This search finds the biaxial strain in the (0001) plane for which the density of Zn2SeS (P3m1) equals 4.67 g/cm³ within 0.02 g/cm³. Calculations: PBEsol, VASP. Calculations exist for -2.4, -1.2, 0, +1.2 and +2.4 % and for no other settings.

We start at 0 %. The result is 4.83 g/cm³. The current value is too high, and stretching a crystal usually lowers its density. We therefore try +2.4 % and get 4.67 g/cm³. That matches 4.67 g/cm³ within the tolerance, and the search is done.